**Setting pressure so that Sr2NbWO6 (P4/m) has the wanted mean nearest-neighbour distance**

PET-OMAD-S calculations in UPET are used to find the pressure at which Sr2NbWO6 (P4/m) has a mean nearest-neighbour distance of 2.09 Å, to within 0.01 Å. Runs are limited to 0, 4, 8 and 12 GPa.

At 0 GPa the calculation gives 2.15 Å.

So far the result is too high. Because pressure usually brings the atoms closer together, the search moves to 8 GPa. The result there is 2.11 Å.

From a linear estimate, the target lies at about 12.0 GPa. Running the nearest setting, 12 GPa: 2.09 Å.

This meets the target within the tolerance, and no further runs are needed.